To find which of 13 crystals that contain zirconium reaches a longitudinal speed of sound of 3.6 km/s within 0.2 km/s, we ran SevenNet-0 calculations in SevenNet, one candidate at a time. The mean atomic mass was already known for every candidate and is listed below.

\begin{tabular}{lr}
\hline
candidate & mean atomic mass (u) \\
\hline
ZrSiS4 (I4\_1/amd) & 41.3 \\
ZrNbN2 (P4/nmm) & 53.0 \\
Ba2ZrPbO6 (P4/mmm) & 66.9 \\
YSc3ZrHfO10 (Cm) & 40.8 \\
Ca6ZrO8 (Fm-3m) & 30.6 \\
YZrPt2 (Amm2) & 142.6 \\
ZrGeO4 (Pmmm) & 38.0 \\
Zr2CO (R-3m) & 52.6 \\
ZrMo3N4 (P-3m1) & 54.4 \\
Zr3Cu4Pb2 (P-62m) & 104.7 \\
ZrTi2NbN4 (P4/mmm) & 42.0 \\
ZrHf3Mo2N6 (R3) & 75.2 \\
ZrHf3W2N6 (R3) & 89.9 \\
\hline
\end{tabular}

For crystals that contain zirconium, earlier results indicated that the longitudinal speed of sound is mostly lower where the mean atomic mass is higher. The choice was guided by this.

The first candidate was ZrGeO4, and its longitudinal speed of sound came out as 7.5 km/s.

Too high. The next candidate, Zr3Cu4Pb2, had a higher mean atomic mass of 104.7 u and came out at 3.5 km/s.

So this was the crystal in question, found after two runs.